Target: a mean nearest-neighbour distance of 2.6855 Å for Y2Ga8Co (P4/mmm), within 0.0005 Å. Setting varied: biaxial strain in the (110) plane. Method: LDA in the unnamed plane-wave code. The data set covers 0, +0.8, +1.6 and +2.4 % and no other settings.

We start at +1.6 %. This gives 2.6801 Å. The result is below the target. A second run at +0.8 % shows the direction. It gives 2.6842 Å.

The direction is right, but the step was too small. A run at 0 % gives 2.6866 Å. No setting meets the target. 0 % and +0.8 % are neighbours, and the target of 2.6855 Å lies between their results. Neither result is within the tolerance. The closest is 0 %, with 2.6866 Å. A straight line between the two results reaches 2.6855 Å at about +0.37 %.